Among 12 crystals of space group P4/nmm, we seek one whose longitudinal speed of sound is 2.9 km/s within 0.1 km/s, calculating candidates one by one with PET-OMAD-S in UPET.

Earlier calculations give the volume per atom of each candidate, listed in the table below.

| candidate | volume per atom (Å³) |
|---|---|
| SrZnAsF | 18.65 |
| BaZnAsF | 20.84 |
| HfSiS | 16.21 |
| HfAu | 18.83 |
| CsMgBi | 37.28 |
| YCuAs2 | 18.10 |
| BaICl | 34.26 |
| SrAgTeF | 21.88 |
| KCdSb | 30.99 |
| CaZnAsF | 16.90 |
| CrWO6 | 14.03 |
| TaVN | 11.33 |

Earlier results for crystals of space group P4/nmm show that those with a larger volume per atom mostly have a lower longitudinal speed of sound, and this guides the choice of candidates.

The first candidate is CaZnAsF, with a longitudinal speed of sound of 4.7 km/s. With the result above the target, the search moves to a larger volume per atom and takes BaICl (34.26 Å³), which gives 3.0 km/s. This crystal meets the target of 2.9 km/s, so the search ends after two runs.